Calculations with r2SCAN+rVV10 in VASP, one candidate at a time, are used to find which of 8 crystals that contain selenium has a minimum direct gap of 0.7 eV, within 0.1 eV. The structures were not relaxed with the same method: that step was done earlier with LDA. To guide the search, we use the mean atomic mass of each candidate, which is already available:

| candidate | mean atomic mass (u) |
|---|---|
| Cd4PbSe5 (Imm2) | 105.17 |
| Zn3Cd2Se2S3 (R3m) | 67.51 |
| K2Se3 (Cmc2_1) | 63.02 |
| HfSe2 (P4_2/nmc) | 112.14 |
| Bi2Se3 (Pnma) | 130.97 |
| Pb2SeS (P4/mmm) | 131.36 |
| InTlSe2 (I4/mcm) | 119.29 |
| Hg4PbSe5 (Imm2) | 140.44 |

Since earlier results for crystals that contain selenium show the minimum direct gap mostly falling as the mean atomic mass rises, we choose candidates with this in mind.

Starting with Zn3Cd2Se2S3, we find a minimum direct gap of 1.7 eV. Too high. We therefore choose InTlSe2, whose mean atomic mass is higher (119.29 u), and find 0.7 eV. This is the crystal we were looking for, so the search ends after two runs.